Target: density of 9.700 g/cm³ for Pt2TeSeS2 (Cm), within 0.009 g/cm³. Setting to vary: strain along [100] under uniaxial stress. Calculations with LDA in Quantum ESPRESSO. Settings are limited to -3, -2, -1 and 0 %. Other values cannot be run.

Started at 0 %. Result: 9.577 g/cm³. Value too low at this point. Stretching a crystal usually lowers its density, so we try -2 % next. The run gives 9.699 g/cm³. That is within the tolerance. We stop here.